**Screening crystals that contain fluorine for a crystal with a given density**

Using PET-OMAD-S+D3(BJ) in UPET, we calculate the density of 16 crystals that contain fluorine one by one until a value of 4.3 g/cm³, within 0.2 g/cm³, turns up. The table below gives the known mean atomic mass of every candidate.

```json
[
  {"candidate": "CsCdF3", "structure": "cubic perovskite", "mean atomic mass (u)": 60.5},
  {"candidate": "BaIF", "structure": "P4/nmm", "mean atomic mass (u)": 94.4},
  {"candidate": "NaLi4F5", "structure": "I4/mmm", "mean atomic mass (u)": 14.6},
  {"candidate": "HfBr2F2", "structure": "Cmmm", "mean atomic mass (u)": 75.3},
  {"candidate": "HfCl2F2", "structure": "Cmmm", "mean atomic mass (u)": 57.5},
  {"candidate": "ClF3", "structure": "Cmc2_1", "mean atomic mass (u)": 23.1},
  {"candidate": "Cs2NaYF6", "structure": "Fm-3m", "mean atomic mass (u)": 49.2},
  {"candidate": "KAlAgF5", "structure": "Pmmm", "mean atomic mass (u)": 33.6},
  {"candidate": "ZnCdF4", "structure": "Cmmm", "mean atomic mass (u)": 42.3},
  {"candidate": "LiAsF6", "structure": "R-3", "mean atomic mass (u)": 24.5},
  {"candidate": "CsKNiF6", "structure": "F-43m", "mean atomic mass (u)": 38.3},
  {"candidate": "PbF4", "structure": "C2/c", "mean atomic mass (u)": 56.6},
  {"candidate": "CdF2", "structure": "fluorite", "mean atomic mass (u)": 50.1},
  {"candidate": "MgF2", "structure": "rutile", "mean atomic mass (u)": 20.8},
  {"candidate": "Li5Cl2F3", "structure": "R-3m", "mean atomic mass (u)": 16.3},
  {"candidate": "CsKPdF6", "structure": "F-43m", "mean atomic mass (u)": 43.6}
]
```

We choose candidates with one rule in mind: in earlier results for crystals that contain fluorine, those with a higher mean atomic mass mostly had a higher density. The calculation for BaIF, our first candidate, gives a density of 5.9 g/cm³. The value is above the target. A lower mean atomic mass is therefore sought, and CsCdF3 (60.5 u) is calculated next, giving 5.8 g/cm³. That result is too high, so a crystal with a lower mean atomic mass comes next: CsKNiF6, whose mean atomic mass is 38.3 u. It gives 3.8 g/cm³. The linear estimate from the last two results points to a mean atomic mass near 43.8 u. The nearest remaining crystal is CsKPdF6 (43.6 u), which gives 4.2 g/cm³. The result is close enough to 4.3 g/cm³, so we have found the crystal we were after.